**Target transverse speed of sound in crystals of three elements: candidate search**

Target: a transverse speed of sound of 3.410 km/s, within 0.100 km/s, among 10 crystals of three elements. Candidates are calculated one at a time with r2SCAN in the unnamed plane-wave code. The table below lists the mean nearest-neighbour distance of every candidate, taken from earlier calculations.

| candidate | structure | mean nearest-neighbour distance (Å) |
|---|---|---|
| HfNbB4 | P6/mmm | 2.03 |
| Al3GaO6 | R3 | 1.87 |
| Ga3AsP2 | Imm2 | 2.37 |
| Ti3NbN4 | Pm-3m | 2.14 |
| V6CoRh | Pm-3 | 2.38 |
| Ta2IrW | P4/mmm | 2.77 |
| NaNbO3 | R3c | 1.99 |
| AlRu2Ge | P4/mmm | 2.58 |
| Eu3Te2S | P-3m1 | 3.13 |
| Ga5InAs6 | P3m1 | 2.47 |

Guide for the choice: in earlier results on crystals of three elements, those with a larger mean nearest-neighbour distance mostly had a lower transverse speed of sound.

1. Al3GaO6 is calculated first: 5.593 km/s.
2. Too high. Next is Ga5InAs6, with the larger mean nearest-neighbour distance of 2.47 Å, giving 2.823 km/s.
3. The last two results, joined by a straight line, place the target near a mean nearest-neighbour distance of 2.34 Å. Ga3AsP2, with 2.37 Å, is closest of those left. Result: 3.457 km/s.

This crystal is the one sought. Search complete.